The aim is the pressure giving SrSnO3 (cubic perovskite) a density of 6.296 g/cm³, within 0.020 g/cm³, found by PBEsol calculations in SIESTA. The computed data cover only the settings 0, 2.5, 5 and 10 GPa.

The search starts at 0 GPa, with 6.195 g/cm³.

The result is too low, and because pressure raises the density, the correction points toward 2.5 GPa. The run there gives 6.293 g/cm³.

This meets the target within the tolerance and concludes the search.